The question here: at what pressure does the mean nearest-neighbour distance of TaNbO5 (Pm) reach 1.889 Å, within 0.001 Å? We answer it with LDA calculations in Quantum ESPRESSO 7.5. Only the settings 0, 4, 8 and 12 GPa can actually be computed here.

At 4 GPa, the first result is 1.893 Å. We are too high at the moment. Recall that pressure usually brings the atoms closer together. Following that, we try 12 GPa next, which gives 1.884 Å. Drawing a straight line through the last two results, we expect the target at about 7.6 GPa. At 8 GPa, the nearest setting we can use, the result is 1.889 Å. That is within the tolerance, so the search ends here after three runs.

Putting it all together, the runs appear below in the sequence they were carried out.

| pressure (GPa) | mean nearest-neighbour distance (Å) |
|---|---|
| 4 | 1.893 |
| 12 | 1.884 |
| 8 | 1.889 |